We determine at what biaxial strain in the (100) plane the strain normal to the plane of CaMgF4 (P4/mmm) comes to 0.897 % within a tolerance of 0.200 %. The calculations are carried out with PBE in GPAW. Within the present set of calculations, the setting can take only the values -2, -1, +1 and +2 %, and values in between are not accessible.

The first run, at +1 %, gives -0.971 %. As the current result is too low and a crystal that is stretched in a plane usually gets thinner across it, the search continues on the side this indicates, with -2 %. That run gives 1.940 %. A linear estimate based on the two latest runs puts the target near -0.9 %. Running at -1 %, the nearest available setting, we obtain 0.924 %. The result therefore agrees with the target of 0.897 % within the tolerance, and no further runs are needed.